### Searching among crystals of space group P-4m2 for a crystal with a prescribed mean nearest-neighbour distance

We search 12 crystals of space group P-4m2 for a crystal with a mean nearest-neighbour distance of 2.0649 Å, accepting deviations up to 0.0300 Å. Each candidate is calculated separately with PBE in SIESTA.

The table below gives the known mean atomic mass of all candidates.

\begin{tabular}{lr}
\hline
candidate & mean atomic mass (u) \\
\hline
AlGaBi2 & 128.67 \\
Ga3AsP2 & 57.67 \\
TiAl2GaSb4 & 82.32 \\
MgZnO2 & 30.42 \\
MnHgS2 & 79.91 \\
Cs2Sr2Br3Cl3 & 78.71 \\
AlGa2AsN4 & 37.17 \\
CdCuO2 & 51.99 \\
Ni2HN & 33.10 \\
HfWS4 & 81.76 \\
GaSbN2 & 54.87 \\
LuTaO4 & 69.99 \\
\hline
\end{tabular}

For crystals of space group P-4m2, earlier results indicate that a higher mean atomic mass mostly comes with a larger mean nearest-neighbour distance, so the next candidate is picked accordingly.

The calculation for Ga3AsP2, the first candidate, yields 2.4292 Å. To bring the value down toward the target, a crystal with a lower mean atomic mass is chosen next: Ni2HN, at 33.10 u, which gives 1.7524 Å. The straight line through the last two results hits the target near 44.44 u in mean atomic mass. Of the crystals left, AlGa2AsN4 is nearest, with 37.17 u. It comes out at 1.9891 Å. To raise the value toward the target, a crystal with a higher mean atomic mass is chosen next: CdCuO2, at 51.99 u, which gives 2.0475 Å. Since the value falls inside the tolerance, the search ends here with this crystal as the one sought.